The question here is which of the 10 crystals that contain aluminium comes to an estimated Vickers hardness of 3.52 GPa, to within 0.08 GPa. Calculations are done one candidate at a time, with GFN1-xTB in tblite. The candidates and their mean nearest-neighbour distances, as obtained in earlier calculations, are as follows:

```
candidate     structure  mean nearest-neighbour distance (Å)
Al8As7P            Pmm2                                 2.40
Al2In2AsP3         Cmm2                                 2.43
Al2Ga2InP5           Cm                                 2.41
AlGa2In2AsP4         Cm                                 2.43
Al2Ga4SbAs5        P3m1                                 2.48
Al2GaAsP2         I-4m2                                 2.40
Al5GaAs3P3         P31m                                 2.39
Al6GaBP8          F-43m                                 2.32
Al6As5P              Cm                                 2.39
AlGa5As6           P3m1                                 2.48
```

Earlier work on crystals that contain aluminium suggests that their mean nearest-neighbour distances and estimated Vickers hardnesses mostly move in opposite directions, a larger mean nearest-neighbour distance going with a lower estimated Vickers hardness. That guided the selection here. First candidate: Al2Ga2InP5, 5.48 GPa. Too high. Moving to a larger mean nearest-neighbour distance, the search takes Al2Ga4SbAs5, at 2.48 Å, which returns 2.90 GPa. As the result falls short of the target, the next candidate has a smaller mean nearest-neighbour distance. Al2In2AsP3 (2.43 Å) yields 3.50 GPa. That matches 3.52 GPa closely enough, so the search stops after three runs.